### Pressure as a handle on the minimum direct gap of CsNaPb2Br6 (P4/mmm)

At which pressure does the minimum direct gap of CsNaPb2Br6 (P4/mmm) reach 2.013 eV, to within 0.010 eV? We answer this with HSEsol calculations in VASP. Structure relaxation had been done separately, with PBEsol. Keep in mind that runs can be done only at 0, 1, 2 and 3 GPa.

The search begins with a run at 0 GPa, which gives 2.163 eV. An extreme setting was used first, and the result was too high. The remaining candidates all lie on one side of it. Next is 2 GPa, with a result of 1.939 eV.

A straight line through the last two runs reaches the target at about 1.3 GPa. The nearest available setting is 1 GPa, which gives 2.018 eV. The result lies within the tolerance, and the search is done after three runs.